# Selecting among films that contain tantalum by density of states near the Fermi level

We search 9 films that contain tantalum for a density of states near the Fermi level of 1.03 states/eV per atom, allowing 0.02 states/eV per atom. One candidate at a time is calculated with PBE in VASP 6.6.1. Before the search, the mean nearest-neighbour distance of each candidate is known from previous calculations, as listed below.

```
candidate        crystal structure                    film  mean nearest-neighbour distance (Å)
TaWCO(11-20)                  P3m1                   4.5 Å                                1.967
Ta2Mo(001)                    Fmmm                  20.4 Å                                2.716
TaSiC2(11-20)               P6_3mc                   4.8 Å                                1.884
Ta2VC3(10-10)                P-3m1                   5.4 Å                                2.003
TiTa2Si6(001)                 C222                  13.2 Å                                2.578
TaAl3(100)                  I4/mmm                   3.9 Å                                2.682
TaVN2(11-20)                 P-6m2                   4.3 Å                                2.013
TaN(11-20)                 WC type                   8.7 Å                                2.163
Ta3Nb2N5(10-10)                  –  8 Å, Nb at the surface                                2.092
```

For films that contain tantalum, earlier results link mean nearest-neighbour distance and density of states near the Fermi level: where the mean nearest-neighbour distance is larger, the density of states near the Fermi level is mostly higher. This trend guides the choice.

1. First comes TaN(11-20), whose density of states near the Fermi level is 0.53 states/eV per atom.
2. The result is too low. With a larger mean nearest-neighbour distance of 2.682 Å, TaAl3(100) is next and gives 1.02 states/eV per atom.

This crystal is the one sought, and the search ends.